The question is at which pressure the density of HgO (C2/c) reaches 11.516 g/cm³, within 0.060 g/cm³. I answered it with r2SCAN+D3(BJ) calculations in the unnamed code. I can only run it at 0, 1.5, 3, 4.5 and 6 GPa.

Starting at 0 GPa, I got 11.039 g/cm³. The current value is too low. The relevant fact here is that pressure raises the density. Following it, the next setting is 3 GPa. That run gives 11.693 g/cm³. A straight line through the last two runs reaches the target at about 2.2 GPa. The nearest available setting is 1.5 GPa, which gives 11.395 g/cm³. The target of 11.516 g/cm³ lies between the results for 1.5 GPa and 3 GPa. These two are neighbouring settings. Neither result is within the tolerance. The closer one is 1.5 GPa, with 11.395 g/cm³. A straight line between the two results would reach the target at about 2.1 GPa.